A worked example: setting the band gap of Ba2ZrSnO6 (P4/mmm) through the pressure

This section shows how the pressure needed for a band gap of 3.7 eV in Ba2ZrSnO6 (P4/mmm) can be found by calculation. We accept a deviation of 0.1 eV and use PBE in VASP. The calculations can be carried out only at the following settings: 0, 3, 6 and 12 GPa.

The first run, at 0 GPa, gives 2.9 eV. With the first run at an end of the range and its result too low, the remaining candidates lie on one side. 3 GPa is run next and gives 3.1 eV. A straight line through the last two results reaches the target at about 12.0 GPa. The nearest available setting is 12 GPa, which gives 3.7 eV. The value agrees with the target of 3.7 eV within the tolerance, which concludes the search after three runs.